Finding the biaxial strain in the (100) plane that sets the in-plane stress of Pb3O4 (Pbam)

We wish to know the biaxial strain in the (100) plane at which the in-plane stress of Pb3O4 (Pbam) comes to -1.220 GPa, give or take 0.200 GPa. Calculations with PBEsol, carried out in the unnamed plane-wave code, will settle the question. Only the settings -1.5, -0.75, +0.75 and +1.5 % can be computed. Intermediate values are not available.

The first run, at +0.75 %, gives 1.030 GPa.
It is known that more stretching needs more tensile stress. With the present result too high, that points us towards -1.5 %, and the calculation there gives -2.341 GPa.
A straight line through the last two runs reaches the target at about -0.75 %. The nearest available setting is -0.75 %, which gives -1.125 GPa.
We are within the tolerance, so the search is complete.